Goal: find which of 10 films with (010) faces has an electron affinity of 4.37 eV, within 0.04 eV. We calculate the electron affinity one candidate at a time with PBEsol in GPAW.

The table lists the band gap of every candidate, taken from earlier calculations.

| candidate | crystal structure | film | band gap (eV) |
|---|---|---|---|
| Ge4TeSeS2(010) | Cm | 9.9 Å | 0.63 |
| Al2In3SbP4(010) | Cm | 8.2 Å | 1.20 |
| GaInAs2(010) | Cm | 4.1 Å | 1.52 |
| AlBP2(010) | Cm | 6.6 Å | 0.85 |
| ZnCdHgTe3(010) | Imm2 | 6.7 Å | 1.22 |
| Al6SbAsP4(010) | Cm | 17.9 Å | 0.51 |
| Ge3Sn2Te3S2(010) | Cm | 6.2 Å | 0.32 |
| Si2Ge3Sn(010) | Imm2 | 6.1 Å, H-capped | 0.91 |
| CsGaSe3(010) | P2_1/c | 6.4 Å | 2.01 |
| AlGa5P6(010) | Cm | 17.3 Å | 1.00 |

Earlier results for films with (010) faces show that those with a larger band gap mostly have a smaller electron affinity. This guides the choice of candidates.

1. We begin the search at Al2In3SbP4(010), which yields 4.09 eV.
2. Below target, so a smaller band gap is next: AlGa5P6(010) (1.00 eV) gives 4.36 eV.

That matches 4.37 eV, and the search ends with this crystal after two runs.